This search looks through 14 crystals that contain aluminium for an estimated Vickers hardness of 2.9 GPa, within 0.3 GPa. I ran SevenNet-l3i5 calculations in SevenNet for one candidate after another. From earlier calculations I already have the formation energy for every candidate, as shown in the following table.

| candidate | structure | formation energy (eV/atom) |
|---|---|---|
| Al5AsP4 | Imm2 | −0.6174 |
| AlGa2In2Sb5 | P1 | −0.1356 |
| AlB2SbP2 | P3m1 | −0.0395 |
| AlIn4Sb5 | R3m | −0.1175 |
| Al4GaInN6 | Cm | −0.9943 |
| Al4As3P | Amm2 | −0.5386 |
| Al2Ga3InP6 | Pm | −0.4603 |
| AlIn5P6 | Cm | −0.2971 |
| AlGa2InSb3As | Cm | −0.1736 |
| AlGa2InSbAs3 | Cm | −0.2919 |
| Al2Ga4PN5 | P1 | −0.5864 |
| Al2SbAs | R3m | −0.3019 |
| Al3InSb2As2 | Pmm2 | −0.2628 |
| AlInAsP | P3m1 | −0.3804 |

Earlier results for crystals that contain aluminium link the two properties: a higher formation energy mostly means a lower estimated Vickers hardness. I pick the candidate accordingly.

I started with AlGa2InSbAs3 and obtained 3.7 GPa.

Since the value exceeds the target, I took Al3InSb2As2, whose formation energy is higher at −0.2628 eV/atom. The result was 3.1 GPa.

That matches the target of 2.9 GPa within the tolerance, so this is the crystal I was after.